We look for the strain along [11-20] under uniaxial stress at which the mean nearest-neighbour distance of RhRu (P-3m1) reaches 2.6191 Å within 0.0006 Å, and answer this with PBEsol calculations in VASP 6.6.1. Only the settings 0, +1, +2 and +3 % are open to calculation.

The search begins at 0 %, where the result is 2.6298 Å. A first result above the target at the outermost setting leaves only one direction open. The search therefore turns to +1 % and finds 2.6264 Å.

A straight line through the two latest results crosses the target near +3.1 %. We therefore calculate at +3 %, the nearest setting, and get 2.6188 Å. This lies within the tolerance of the target, so the search ends.